This section looks for the strain along [0001] under uniaxial stress at which the band gap of Zn4CdS5 (R3m) comes to 2.095 eV (to within 0.010 eV). The calculations use SCAN in VASP 6.6.1. The crystal structures had been relaxed beforehand with another method, PBEsol. A run may be requested at 0, +0.75, +1.5 and +2.25 %, but not at any other setting.

Starting at +0.75 %, we obtain 2.077 eV. The value is too low. A single run cannot tell us in which direction to move, so we try +1.5 % next, which gives 2.024 eV. The last step led away from the target, so we change direction and run at 0 %. The result is 2.126 eV. Since 0 % and +0.75 % are adjacent settings whose results lie on opposite sides of 2.095 eV, and neither is close enough, no setting satisfies the tolerance. The best available is +0.75 %, which gives 2.077 eV. Linear interpolation suggests the target would lie at about +0.47 %.